InSb (zinc blende): share of Sb replaced by As needed for a given volume per atom

For InSb (zinc blende), the question is which share of Sb replaced by As gives a volume per atom of 33.31 Å³ within 0.30 Å³. Each run is an r2SCAN+D4 calculation in the unnamed code. The answer is limited to the computed settings, which are 0, 25, 50, 75 and 100 %.

Starting at 75 %, the run gives 29.84 Å³. Since the result falls short of the target and a single run cannot show the direction, 100 % is tried next. The result is 28.19 Å³. Drawing a straight line through the last two runs puts the target near 22 %. The closest available setting is 25 %, which gives 33.15 Å³. With this run the target of 33.31 Å³ is reached within the tolerance, after three runs in all.

The table below gives every run in the order it was made.

```json
[
  {"share replaced (%)": 75, "volume per atom (Å³)": 29.84},
  {"share replaced (%)": 100, "volume per atom (Å³)": 28.19},
  {"share replaced (%)": 25, "volume per atom (Å³)": 33.15}
]
```